# Finding the wanted band gap among crystals of space group Cm

Using G0W0@PBE in VASP 6.6.1, we calculate the band gap of 15 crystals of space group Cm one at a time until one lies within 0.200 eV of 1.529 eV. Structure relaxation was done separately, with PBE, before these runs.

The following table gives the known mean atomic mass for each candidate.

```
candidate   mean atomic mass (u)
Al3Ga2InP6                  43.4
Ga5InP6                     54.1
Tl3AsSe2S                  125.4
NaZrTiBiO6                  46.7
Sc2SiGeO7                   27.5
GeSnS2                      63.9
Sc2AlGaN4                   30.3
InAlN2                      42.5
Y2SiGeO7                    35.5
InP2N3                      36.5
Sc2AlGaO6                   28.3
AlGa3As2P2                  56.0
Ga2AsP                      61.3
TaNbAl2O8                   38.0
Ga6As5P                     68.7
```

For crystals of space group Cm, earlier results link a higher mean atomic mass to a smaller band gap in most cases. The choice of candidates follows this rule. The search begins with Sc2AlGaO6, which gives 5.393 eV. Since the value is above the target, the next choice is Ga6As5P, whose mean atomic mass is higher at 68.7 u. The result is 1.119 eV. Drawing a straight line through the last two results gives a mean atomic mass of about 64.8 u for the target. Next, then, is GeSnS2 (63.9 u), with 0.311 eV. The rule of thumb fails for GeSnS2, whose result moved away from the target. Since the mean atomic mass is not the only factor, we keep searching. We need a higher value and therefore a lower mean atomic mass. The next candidate, NaZrTiBiO6 (46.7 u), yields 4.628 eV. The last two results, joined by a straight line, point to a mean atomic mass near 59.0 u. Running Ga2AsP, whose mean atomic mass of 61.3 u is the nearest among those left, gives 1.634 eV. This crystal meets the target of 1.529 eV, and the search stops here.